This part concerns HfS3 (P2_1/m). Using r2SCAN+D3(BJ) calculations in VASP 6.6.1, I search for the strain along [010] under uniaxial stress at which its volume per atom is 20.183 Å³, give or take 0.008 Å³. For this question I am limited to the settings -0.5, 0, +0.5 and +1 %, and I cannot place runs between them.

At 0 % I get 20.235 Å³. The value so far was too high. Since stretching a crystal usually gives it more volume, I moved to -0.5 %, on the side this points to, and obtained 20.181 Å³. This result lies within the tolerance, and I ended the search at this point.